Finding the strain along [110] under uniaxial stress at which La2Ti2O7 (Fd-3m) reaches a set uniaxial stress

Target for La2Ti2O7 (Fd-3m): a uniaxial stress of 3.2 GPa, within 0.3 GPa. I vary the strain along [110] under uniaxial stress and calculate each setting with PET-OMAD-S in UPET. My calculations are restricted to -3, -1.5, +1.5 and +3 %, so the answer has to come from those runs.

The first setting I try is +3 %. Result: 4.0 GPa.
More stretching needs more tensile stress. With the current value too high, that points me to -1.5 %, and the run there gives -3.0 GPa.
Since the target falls between -1.5 % and +3 %, the next run is at +1.5 %, which gives 2.3 GPa.
Search finished with no setting inside the tolerance. +1.5 % and +3 % sit next to each other and their results enclose 3.2 GPa. The better of the two is +3 %, giving 4.0 GPa. A straight line through both results crosses 3.2 GPa at about +2.3 %.